## Finding the pressure that gives CaCdHg6S8 (P-42m) a set band gap

Search over pressure for CaCdHg6S8 (P-42m): the band gap should come to 0.948 eV within 0.010 eV. Calculations: GLLB-SC, GPAW 26.7.0. Geometry relaxation was done separately, with PBE. Runs are limited to 0, 2, 4 and 8 GPa.

Initial setting 8 GPa gives 1.212 eV. First run at an extreme setting: the value is too high. All remaining settings lie on one side of it. Next is 2 GPa, with a result of 1.030 eV.

From a linear estimate, the target lies at about -0.7 GPa. Running the nearest setting, 0 GPa: 0.947 eV. That lies close enough to the target of 0.948 eV, and the search stops here after three runs.